Calculations with PBE in SIESTA were used to find the thickness of a film with (010) faces at which MgZn2O3 (Imm2) has a minimum direct gap of 2.35 eV, within 0.04 eV. The calculations are limited to 4.9, 9.8, 14.7 and 19.6 Å.

The first run, at 14.7 Å, gave 1.72 eV. Since one run alone gives no direction and the value was too low, a second run followed at 19.6 Å. It yielded 1.64 eV.

The direction of the last step was wrong. A run on the other side, at 9.8 Å, gave 1.89 eV. The last change moved toward the target but fell short. A run further on, at 4.9 Å, gave 2.37 eV. This meets the tolerance. In total, the search required four runs.